We look for a density of 8.7 g/cm³, within 0.4 g/cm³, among 13 crystals of three elements, calculating one candidate at a time with PBE in VASP 6.6.1. This table lists the known mean atomic mass of each candidate.

| candidate | structure | mean atomic mass (u) |
|---|---|---|
| ScZn3B | Pm-3m | 50 |
| BaCo2As2 | I4/mmm | 81 |
| Pb2TeS | Imma | 144 |
| Si2Ge3Sn5 | Cm | 87 |
| Cu3Ag3Sn2 | R-3m | 94 |
| Hf2Ta5C7 | I4/mmm | 96 |
| CaAgGe | P-62m | 74 |
| GaCuS2 | I-42d | 49 |
| GdFe2Ge2 | I4/mmm | 83 |
| CoCuSe2 | P3m1 | 70 |
| LiInO | P4/mmm | 46 |
| Mg3CdO4 | Pm-3m | 31 |
| NbW2Mo | Pmmm | 139 |

Among crystals of three elements, a higher mean atomic mass mostly goes with a higher density, according to earlier results. This helps us choose.

We start with LiInO. Its density comes out as 5.5 g/cm³. Since the value is too low, the next candidate has a higher mean atomic mass: BaCo2As2 with 81 u, giving 6.7 g/cm³. From the last two results, a linear estimate gives a mean atomic mass of about 139 u. We take NbW2Mo, the nearest remaining crystal at 139 u, and get 14.0 g/cm³. A linear estimate from the last two results points to a mean atomic mass near 97 u. The closest remaining candidate is Hf2Ta5C7, at 96 u, which gives 13.8 g/cm³. This lies above the target. A crystal with a lower mean atomic mass comes next, namely GdFe2Ge2 (83 u), and the result is 8.4 g/cm³. This is the crystal we were looking for.